**Control of the density of Mo (bcc) by pressure**

We searched for the pressure at which the density of Mo (bcc) equals 10.11 g/cm³ to within 0.02 g/cm³. All runs used PBE as implemented in CP2K 2026.2. The calculations are limited to 0, 3, 6, 9 and 12 GPa.

The first run, at 12 GPa, gave 10.53 g/cm³. So far the result is too high. It is known that pressure raises the density. The search therefore moves to 6 GPa. There the value is 10.32 g/cm³. A linear estimate from the last two runs places the target near 0.0 GPa. We used the nearest available setting, 0 GPa, and obtained 10.10 g/cm³. This meets the tolerance. In total, the search required three runs.